## Finding the wanted Debye temperature among crystals that contain selenium

Among 11 crystals that contain selenium, I look for one with a Debye temperature of 288.92 K, within 5.00 K, calculating one candidate at a time with PBEsol in the unnamed code. The mean atomic mass is known for all candidates, as listed below.

| candidate | mean atomic mass (u) |
|---|---|
| GaInAg2Se4 (I-4) | 89.5 |
| Al3InSe4 (Pm-3m) | 64.0 |
| La2HSe2F (P-6m2) | 76.0 |
| MgCr4CdSe8 (F-43m) | 69.7 |
| Hg4Te3Se (P-4m2) | 158.0 |
| Be2Cd2Te3Se (C2) | 88.1 |
| ZnHgTeSe (P3m1) | 118.1 |
| Zn2TeSe (P3m1) | 84.3 |
| TlCu2BSe4 (I-4) | 82.3 |
| Cd6SeS5 (P3m1) | 76.1 |
| CdCu2SiSe2S2 (Fmm2) | 61.2 |

For crystals that contain selenium, earlier results show the Debye temperature mostly falling as the mean atomic mass rises. I use this to pick the next candidate.

I start with TlCu2BSe4, which gives 248.67 K.

The result falls short, so a crystal with a lower mean atomic mass comes next. For CdCu2SiSe2S2 (61.2 u) I get 287.94 K.

It falls within the tolerance, so this crystal is the one, found after two runs.